For BaF2 (fluorite), we vary the pressure and calculate the maximum zone-centre phonon frequency without LO shift with PBEsol in Quantum ESPRESSO 7.5 until it meets 305 cm⁻¹, within 3 cm⁻¹. The search is limited to the settings 0, 4, 8 and 12 GPa.

A first run at 0 GPa returns 243 cm⁻¹.

The first run uses a setting at the end of the available range and gives a value that is too low. Only settings on one side remain, so the next run uses 4 GPa, which gives 267 cm⁻¹.

A straight line through the last two runs reaches the target at about 10.3 GPa. The nearest available setting is 12 GPa, which gives 306 cm⁻¹.

This lies within the tolerance of the target, so the search ends here.

The runs described above appear below in the order in which they were carried out.

| pressure (GPa) | max. phonon at Γ, no LO shift (cm⁻¹) |
|---|---|
| 0 | 243 |
| 4 | 267 |
| 12 | 306 |